## Search over biaxial strain in the (10-10) plane for a target volume per atom in Se (P3_221)

We asked at which biaxial strain in the (10-10) plane the volume per atom of Se (P3_221) reaches 25.271 Å³, to within 0.030 Å³, and answered this with PBE+D3 calculations in CP2K. Only the settings -3.6, -2.4, -1.2 and 0 % are accessible in these calculations.

At 0 %, the first calculation yields 25.730 Å³. Our value is too high. We know that stretching a crystal usually gives it more volume, so the next setting to try is -2.4 %, and it yields 25.279 Å³. This value is close enough to the target of 25.271 Å³, and no further runs are needed.